A chosen minimum direct gap sought among crystals that contain silicon

Among 12 crystals that contain silicon, one with a minimum direct gap of 1.8 eV within 0.2 eV is sought. PBE0@PBE calculations in GPAW 26.7.0, one candidate at a time. Geometries come from a relaxation with PBEsol.

The candidates with their known mean atomic mass:

| candidate | structure | mean atomic mass (u) |
|---|---|---|
| SiGe5 | P2_1 | 65 |
| SiGePbN4 | Pm | 52 |
| Si5PbC6 | P3m1 | 35 |
| SiGe | Ama2 | 50 |
| ZnSiAs2 | I-42d | 61 |
| Mg4SiGeO8 | P3m1 | 23 |
| Ge2SiN4 | R3m | 33 |
| Si2GeSn3N8 | Pm | 43 |
| Si3Ge | R3m | 39 |
| SiGeSn2O8 | Pmmm | 39 |
| SiO2 | I4_1/amd | 20 |
| SiO2 | P6_3/mmc | 20 |

Among crystals that contain silicon, those with a higher mean atomic mass have mostly had a smaller minimum direct gap in earlier results, which guides the search.

The first candidate, SiO2 (I4_1/amd), gives 9.7 eV. The value is above the target, so the next candidate has a higher mean atomic mass. This is SiGe5 (65 u), which gives 1.8 eV. This crystal is the one looked for, and the search ends here.